Among 15 crystals that contain magnesium, we look for one with a formation energy of -2.17 eV/atom, to within 0.10 eV/atom. Each candidate is calculated in turn with r2SCAN, using the unnamed code.

Earlier calculations give the mean nearest-neighbour distance of each candidate, as listed below.

| candidate | structure | mean nearest-neighbour distance (Å) |
|---|---|---|
| MgIn2S4 | spinel | 2.52 |
| Mg2CdWO6 | Imm2 | 1.92 |
| MgZn2O3 | Imm2 | 1.97 |
| Mg2Ge | antifluorite | 2.76 |
| MgAu2SiSe3S | Cm | 2.31 |
| MgNi2P | Pnma | 2.32 |
| MgZn2P2 | P-3m1 | 2.47 |
| MgSnPb2Te4 | P2/m | 3.12 |
| MgZn3Se4 | P3m1 | 2.47 |
| MgGa2Te3Se | P1 | 2.55 |
| MgAg2SnTe3S | Cc | 2.60 |
| LiMgBi | P4/nmm | 2.89 |
| MgZn3F8 | Immm | 2.00 |
| Ba4MgZr5O15 | Cmmm | 2.23 |
| La4Mg3Zn | Im-3m | 3.39 |

In earlier results for crystals that contain magnesium, the mean nearest-neighbour distance and the formation energy mostly rise together: a larger mean nearest-neighbour distance tends to come with a higher formation energy. This informs which candidate we take.

1. For MgZn2O3, the first candidate, the formation energy is -2.03 eV/atom.
2. The result exceeds the target. Next comes Mg2CdWO6, with a smaller mean nearest-neighbour distance of 1.92 Å, and it gives -2.17 eV/atom.

That matches the target of -2.17 eV/atom, so this crystal is the one sought.